The share of Co replaced by Ni at which TaCo6W (P-6m2) attains a density of states near the Fermi level of 0.844 states/eV per atom, within 0.004 states/eV per atom, is sought through calculations with PBE in SIESTA. The computed data cover only the settings 0, 5.56, 8.33 and 16.67 %.

Initially, at 5.56 %, the value is 0.866 states/eV per atom. This is too high, and the direction is not yet known, so a second run is made at 0 %, giving 0.924 states/eV per atom. A linear estimate places the target at about 7.7 %. The run at the nearest setting, 8.33 %, yields 0.853 states/eV per atom. Going further in the same direction, the run at 16.67 % gives 0.842 states/eV per atom. This is within the tolerance of the target, and the search ends.